The aim is to identify, among 11 films that contain tin, one with a work function of 3.695 eV within 0.030 eV. The candidates are calculated one after the other with PBEsol in VASP.

Earlier calculations provide the mean nearest-neighbour distance for every candidate. These values are collected in the following table.

<table>
<tr><th>candidate</th><th>crystal structure</th><th>film</th><th>mean nearest-neighbour distance (Å)</th></tr>
<tr><td>CuAu3Sn4(100)</td><td>C2/m</td><td>5.4 Å</td><td>2.65</td></tr>
<tr><td>Al3Au4Sn(001)</td><td>–</td><td>12 Å, Sn at the surface</td><td>2.60</td></tr>
<tr><td>CdSnSe2(110)</td><td>P4/mmm</td><td>8.7 Å</td><td>2.81</td></tr>
<tr><td>CuAuSnBi(11-20)</td><td>P3m1</td><td>6.5 Å</td><td>2.67</td></tr>
<tr><td>Y2Sn3Pb3(111)</td><td>–</td><td>11 Å, Pb at the surface</td><td>3.14</td></tr>
<tr><td>FeSn2(101)</td><td>I4/mcm</td><td>8.1 Å</td><td>2.57</td></tr>
<tr><td>InAg9Sn2(10-10)</td><td>–</td><td>8 Å, Sn at the surface</td><td>2.83</td></tr>
<tr><td>NiPdSn2(100)</td><td>Pmn2_1</td><td>3.9 Å</td><td>2.51</td></tr>
<tr><td>Hf3Be2Sn5(11-20)</td><td>–</td><td>8 Å, Be at the surface</td><td>2.80</td></tr>
<tr><td>Ag3Sn(0001)</td><td>P6_3/mmc</td><td>4.7 Å</td><td>2.92</td></tr>
<tr><td>SnPb2TeSe2(010)</td><td>Immm</td><td>6.5 Å</td><td>2.99</td></tr>
</table>

Earlier results for films that contain tin show that those with a larger mean nearest-neighbour distance mostly have a smaller work function. This is used to guide the choice of candidates.

For the first candidate, Al3Au4Sn(001), the calculation gives 4.320 eV. A crystal with a larger mean nearest-neighbour distance is needed because the last value is too high. The choice falls on SnPb2TeSe2(010) (mean nearest-neighbour distance 2.99 Å), which gives 3.694 eV. This crystal is therefore the one that was sought, and the search ends.